# A search over the biaxial strain in the (001) plane for a target volume per atom of ZrNbPb2O6 (P4/mmm)

We seek the biaxial strain in the (001) plane at which ZrNbPb2O6 (P4/mmm) has a volume per atom of 14.54 Å³. A deviation of 0.03 Å³ is accepted. The volume per atom is calculated with PBE, using the unnamed code. Runs are possible at -1, 0, +1 and +2 %, and at no other setting.

A first calculation at 0 % yields 14.16 Å³.

The current value is too low. We recall that stretching a crystal usually gives it more volume. This points to +2 % as the next setting, and the calculation gives 14.54 Å³. This lies within the tolerance of the target, so the search ends.